**Band gap of Al3SbAsP (P3m1) as a function of pressure**

The aim is to find the pressure at which Al3SbAsP (P3m1) has a band gap of 0.215 eV, within 0.020 eV. The band gap is calculated with PBE+D2 in Quantum ESPRESSO 7.5. The structures used here had been relaxed with PBE in a previous step. The available settings are limited to 0, 2, 4, 6 and 8 GPa.

At 0 GPa, the first run yields 0.559 eV.

With the extreme setting already giving too high a value, only settings in one direction are left to test. Next is 4 GPa, with a result of 0.395 eV.

A straight line through the two latest runs meets the target at roughly 8.4 GPa. The next run is therefore at 8 GPa, the nearest available setting, giving 0.203 eV.

With 0.203 eV at 8 GPa, the target of 0.215 eV is met after three runs.